For Mg2PBr (R3m), the question is which thickness of a film with (11-20) faces gives an electron affinity of 4.176 eV within 0.030 eV. It is answered with PBE calculations, run in VASP. Calculations can be run only at the settings 4.2, 8.5, 12.7 and 16.9 Å, so the answer has to be taken from among these values.

At 12.7 Å, the first run yields 4.107 eV. With the result too low and only one point so far, a second run at 16.9 Å is needed. It yields 4.191 eV. The target, 4.176 eV, is reached within the tolerance, so the search ends.